### Finding the biaxial strain in the (001) plane at which Pb3Te2S (I4/mmm) reaches a target density

Here is how I found the biaxial strain in the (001) plane at which Pb3Te2S (I4/mmm) has a density of 7.766 g/cm³, to within 0.020 g/cm³. All runs were done with PET-OMat-S in UPET 0.3.1. I should add that I can only run the calculations at -1.6, -0.8, 0, +0.8 and +1.6 % and at nothing in between.

I started at 0 % and got 7.673 g/cm³.

The value so far was too low, and since stretching a crystal usually lowers its density, the next setting had to lie on the side that corrects this. I chose −0.8 %, which gave 7.776 g/cm³.

Since this lies within the tolerance, the search was complete after two runs.